Screening of films with (10-10) faces for a given ionisation energy

Candidates are taken from 10 films with (10-10) faces and calculated one by one with VASP 6.6.1 at the PBE level, until one has an ionisation energy within 0.09 eV of 5.72 eV. Before the property calculations, each structure was relaxed with PBEsol. Table: band gap per candidate, from earlier calculations.

```
candidate,crystal structure,film,band gap (eV)
Pb3Te2Se(10-10),P-3m1,15.5 Å,0.564
GaAs(10-10),wurtzite,6.9 Å,1.084
Mg3ZnO4(10-10),–,"12 Å, Zn at the surface",2.175
CdSe(10-10),wurtzite,14.9 Å,1.089
HgS(10-10),P6_3mc,3.6 Å,0.838
BaNaP(10-10),P-62m,13.6 Å,0.585
ScGaN2(10-10),R-3m,5.4 Å,0.893
LiBr(10-10),wurtzite,14.3 Å,4.946
CdTe(10-10),P3_121,9.1 Å,0.643
SnC(10-10),P6_3mc,"12.3 Å, H-capped",1.549
```

For films with (10-10) faces, earlier results indicate that the ionisation energy is mostly higher where the band gap is larger. Candidates are selected accordingly.

The search starts with HgS(10-10), which gives 5.04 eV. Since the value is below the target, SnC(10-10) is chosen for its larger band gap (1.549 eV). Result: 4.47 eV. SnC(10-10) does not follow the rule of thumb: its result lies further from the target. Band gap alone does not determine the outcome. Since the value is below the target, Mg3ZnO4(10-10) is chosen for its larger band gap (2.175 eV). Result: 5.74 eV. This is the crystal being searched for, and the search ends.